The task: find the share of S replaced by Se at which ZnS (zinc blende) has a band gap of 1.129 eV, give or take 0.040 eV. Calculations with PBE, run in FLEUR MaX-R8.1, will answer it. In this tutorial, the only settings we can run are 0, 25, 50, 75 and 100 %.

At 75 %, the first run comes out at 1.310 eV. That is too high. With only one run, we do not yet know which way to go, so a second run is made at 25 %. It gives 1.731 eV.

From the last two runs, a linear estimate puts the target at roughly 96 %. We take 100 %, the nearest available setting, and obtain 1.151 eV. That is within the tolerance of the target, so the search is finished.